This record addresses the following question: at which strain along [100] under uniaxial stress does the density of GaCuTe2 (I-42d) reach 5.845 g/cm³, within 0.004 g/cm³? The answer is determined by calculations with r2SCAN in the unnamed code. Results exist for the settings -1.5, 0, +1.5 and +3 % only. Intermediate settings were not computed.

The first run, at 0 %, gives 5.901 g/cm³. As stretching a crystal usually lowers its density, and the value obtained so far was too high, the search continued with +3 %. The result was 5.846 g/cm³. The result is close enough to 5.845 g/cm³, so no further runs are needed. The search took two runs.